Here's the question. At what pressure does the lattice parameter c of Nb4P2O (P-6m2) reach 9.8722 Å, within 0.0100 Å? We answer it with PET-MAD-S 1.6 calculations in UPET 0.3.1. Runs are possible at 0, 2, 4 and 8 GPa. That's the full list.

First run: 2 GPa. Result: 10.0437 Å.

Right now we are too high. Here is the physics: pressure usually shortens the lattice parameters. That points to 8 GPa. The result is 9.8721 Å.

That is within the tolerance. We stop here.